### Finding the volume per atom that gives SbP (zinc blende) a chosen pressure

Which volume per atom gives SbP (zinc blende) a pressure of 15.3 GPa? The tolerance is 1.0 GPa. Runs with PBE in VASP settle this. The permitted settings are 24.647, 25.678, 28.09, 31.733, 32.115 and 33.39 Å³. Runs at other settings are not possible.

The search starts at 33.39 Å³. The value there is -1.9 GPa. It is known that a smaller volume means a higher pressure. The value reached so far is too low. The next run therefore uses 31.733 Å³. Its result is 0.1 GPa. The last step went the right way but not far enough. The next run is further on, at 28.09 Å³. It gives 6.8 GPa.

By a linear estimate, the target lies near 23.47 Å³. The next run uses 24.647 Å³, which is nearest. It gives 17.0 GPa. A straight line through the two latest points reaches the target at roughly 25.22 Å³. The setting 25.678 Å³ comes closest. The run there gives 12.1 GPa. The settings 24.647 Å³ and 25.678 Å³ are neighbours among those available. The target of 15.3 GPa lies between their results. Neither result is within the tolerance. The closer of the two is 24.647 Å³, with 17.0 GPa. A straight line between the two results reaches the target at about 25.00 Å³.